Among 14 sheets that contain germanium, we look for an energy above the bulk of 0.789 J/m². A deviation of up to 0.010 J/m² is accepted. Candidates are calculated one by one with MACE-MPA-0+D3(BJ), using MACE 0.3.16.

We already know the mean nearest-neighbour distance of every candidate from earlier calculations. Here they are.

| candidate | form | mean nearest-neighbour distance (Å) |
|---|---|---|
| GeSnBi4Te8 | single layer | 3.020 |
| GaGeTe | 2 layers | 2.514 |
| NaGeI3 | single layer | 2.798 |
| GeSnBi4Se8 | 2 layers | 2.834 |
| GeSn2Se6 | single layer | 2.647 |
| Ge2CO2 | 2 layers | 1.861 |
| Zn2GeP2Cl2 | 2 layers | 2.312 |
| Ge3As2P | 2 layers | 2.404 |
| Cr2SiGeTe6 | single layer | 2.555 |
| Ge2AsP | 2 layers | 2.401 |
| GeSnSe2S2 | 2 layers | 2.516 |
| SiGe5P6 | 2 layers | 2.335 |
| SiGeP2 | 3 layers | 2.297 |
| GeSn3Se8 | 2 layers | 2.660 |

Earlier results for sheets that contain germanium show that a larger mean nearest-neighbour distance mostly goes with a lower energy above the bulk. This guides the choice.

The first candidate is Ge3As2P. Its energy above the bulk comes out at 0.577 J/m².

This is too low. So the next crystal should have a smaller mean nearest-neighbour distance. We take Ge2CO2, with mean nearest-neighbour distance 1.861 Å. It gives 0.787 J/m².

That matches the target. The search stops here.